The aim is to find the strain along [010] under uniaxial stress at which TaCrS4 (Cmmm) reaches a mean nearest-neighbour distance of 2.3447 Å, to within 0.0010 Å. We use PBEsol calculations, run in VASP. The settings we can compute are limited to -1.5, -0.75, 0, +0.75 and +1.5 %.

To begin with, we calculate at 0 % and get 2.3385 Å. With the value too low at this point, the physics helps: stretching a crystal usually moves its atoms apart. Following that, the next setting is +1.5 %, which gave 2.3506 Å. A straight line through the last two runs reaches the target at about +0.77 %. The nearest available setting is +0.75 %, which gives 2.3449 Å. This meets the target of 2.3447 Å within the tolerance, so no further runs are needed.